A screen of crystals that contain aluminium for a desired formation energy

The aim is to identify, among 11 crystals that contain aluminium, one with a formation energy of -0.28 eV/atom within 0.05 eV/atom, and to this end the candidates are calculated one at a time with r2SCAN in VASP 6.6.1.

The table below gives the mean nearest-neighbour distance of the candidates, taken from earlier calculations.

```
candidate           mean nearest-neighbour distance (Å)
HfAlNi (P-62m)                                    2.548
Al2GaBiAs2 (P3m1)                                 2.503
Y2AlInN4 (Pmm2)                                   2.245
NaAlGe (P4/nmm)                                   2.774
YScAl2N4 (Cm)                                     2.058
Al3Ga5As8 (Cm)                                    2.454
Al3AsP2 (P-3m1)                                   2.532
AlGaAg2Se4 (I-4)                                  2.465
Al7As3P4 (R3m)                                    2.393
YSc4AlN6 (C2/m)                                   2.211
Sc6Al3InN10 (Amm2)                                2.122
```

The choice of candidates is guided by earlier results for crystals that contain aluminium, in which the formation energy is mostly higher where the mean nearest-neighbour distance is larger.

For the first candidate, Sc6Al3InN10, the result is -1.63 eV/atom. This falls short of the target, and the search therefore turns to a crystal with a larger mean nearest-neighbour distance, namely HfAlNi (2.548 Å). Its result is -0.68 eV/atom. A linear estimate based on the last two results suggests a mean nearest-neighbour distance of about 2.727 Å. Of the remaining crystals, NaAlGe (2.774 Å) lies nearest to this, and its result is -0.27 eV/atom. With this result, the crystal in question is identified as the one that was sought, after three runs in total.